### Matching a set electron affinity: survey of films that contain aluminium

This memo sets out a search among 14 films that contain aluminium for an electron affinity of 2.80 eV within 0.07 eV, calculating one candidate at a time with HSEsol in VASP 6.6.1. The geometries used here are those obtained from an earlier relaxation with PBE.

For each candidate, the band gap from previous calculations is tabulated below.

| candidate | crystal structure | film | band gap (eV) |
|---|---|---|---|
| Sc2AlInN4(11-20) | P3m1 | 5.2 Å | 2.16 |
| Al2InP2N(11-20) | P3m1 | 3.7 Å | 2.81 |
| Sc2AlN3(10-10) | P-3m1 | 13.4 Å | 1.80 |
| Al3InSb2P2(010) | Cm | 8.4 Å | 1.71 |
| Al2InP3(11-20) | P3m1 | 8.0 Å | 2.09 |
| AlGaSbAs(11-20) | P3m1 | 8.5 Å | 1.73 |
| Al3As2P(11-20) | P3m1 | 8.0 Å | 1.87 |
| GaAlAs2(11-20) | R3m | 6.1 Å | 0.89 |
| AlB2N3(100) | Imm2 | 6.8 Å | 3.52 |
| Al2S3(10-11) | R-3c | 7.5 Å | 3.61 |
| Al2AsP(11-20) | P3m1 | 11.9 Å | 2.27 |
| AlN(10-10) | wurtzite | 8.1 Å | 3.68 |
| AlIn2AsP2(11-20) | P3m1 | 6.2 Å | 1.26 |
| AlGa2Sb3(100) | Imm2 | 8.8 Å | 1.32 |

Earlier results for films that contain aluminium show that those with a larger band gap mostly have a smaller electron affinity. This guides the choice of candidates. The first candidate is Al2AsP(11-20), with an electron affinity of 3.71 eV. The value exceeds the target. We therefore moved to Al2S3(10-11), whose band gap is larger at 3.61 eV, and obtained 3.93 eV. Al2S3(10-11) went the wrong way, against the expected trend. Evidently the band gap does not decide the matter alone. Since the value is too high, the search moves to a larger band gap and takes AlN(10-10) (3.68 eV), which yields 2.84 eV. This is the crystal sought, and the search ends after three runs.